## Reaching a chosen density of states near the Fermi level in W (Pm-3n) by adjusting share of W replaced by Ti

We want to find the share of W replaced by Ti at which W (Pm-3n) attains a density of states near the Fermi level of 0.45 states/eV per atom, to within 0.01 states/eV per atom. This is done with a series of calculations using HSE03 in the unnamed plane-wave code. Before these calculations, the crystal structures had been relaxed with a different method, namely r2SCAN. Runs can be made at 0, 3.12, 6.25 and 12.5 %, but not at values in between or beyond these.

Starting at 0 %, we obtain 0.32 states/eV per atom.

The first run already used a setting at one end of the available range, and its value came out too low. Only settings on one side of it are therefore left to try, so the search moves on to 3.12 %, which gives 0.36 states/eV per atom.

A straight line through the last two runs reaches the target at about 10.1 %. The nearest available setting is 12.5 %, and there the result is 0.57 states/eV per atom.

Drawing a straight line through the two latest results, we expect the target near 7.1 %. We therefore run at 6.25 %, the closest setting available, and obtain 0.45 states/eV per atom.

This meets the target of 0.45 states/eV per atom within the tolerance, and so the search is finished.